### Finding the biaxial strain in the (0001) plane that gives ZnCdTeSe (R3m) the strain normal to the plane we want

Suppose we want the strain normal to the plane of ZnCdTeSe (R3m) to be -0.9 %, give or take 0.1 %. What biaxial strain in the (0001) plane is needed? Calculations with PET-MAD-S 1.6, using UPET, will tell us. Runs are possible at -1.6, -0.8, +0.8 and +1.6 %, and at no other settings in between or beyond these.

Our first calculation is at -1.6 %. The result is 1.1 %. So far the value is too high. Since a crystal that is stretched in a plane usually gets thinner across it, the next setting to try is -0.8 %, which gives 0.5 %. The last two runs define a straight line, which crosses the target near +1.07 %. The closest setting on offer is +0.8 %. It gives -0.5 %. Using a linear estimate based on the last two runs, the target should lie at about +1.44 %. We try +1.6 %, the nearest available setting, which gives -1.1 %. Neither +0.8 % nor +1.6 % gives a result within the tolerance, even though the target of -0.9 % lies between them and they are adjacent settings. The closest result is -1.1 %, from +1.6 %. If we join the two results with a straight line, the target is reached at about +1.33 %.